The search covers 12 crystals that contain tantalum. The goal is a mean nearest-neighbour distance of 2.2286 Å, within 0.0300 Å. Each candidate is calculated in turn with optB86b-vdW in VASP 6.6.1. The candidates and their known mean atomic mass are as follows:

```
candidate     structure  mean atomic mass (u)
TaN           NiAs type                  97.5
Ta2Nb2AsP3           C2                  89.4
TiTaCu2            Pmm2                  89.0
Ta2Se5             Cmmm                 108.1
TaNb2C3           P-3m1                  67.1
Ta4Al3Ru          Im-3m                 113.2
ZrTa              P-3m1                 136.1
TaNbTe8            P422                 129.5
Ta2CoRu          P4/mmm                 130.5
TaCd2SbAs4         Pmm2                 103.4
TaN         zinc blende                  97.5
TaB2             P6/mmm                  67.5
```

In crystals that contain tantalum, mean atomic mass and mean nearest-neighbour distance mostly rise together, according to earlier results. So a higher mean atomic mass points to a larger mean nearest-neighbour distance. This guides the choice. The search starts with Ta2Se5, whose mean nearest-neighbour distance is 2.5070 Å. This is above the target. A candidate with a lower mean atomic mass is needed, and TiTaCu2 (89.0 u) is chosen. It gives 2.7034 Å. The rule of thumb fails for TiTaCu2, since the result moved away from the target. More than the mean atomic mass plays a role. The search goes on. To bring the value down, TaNb2C3 is chosen for its lower mean atomic mass of 67.1 u. It yields 2.2282 Å. This crystal matches the target. The search ends after three runs.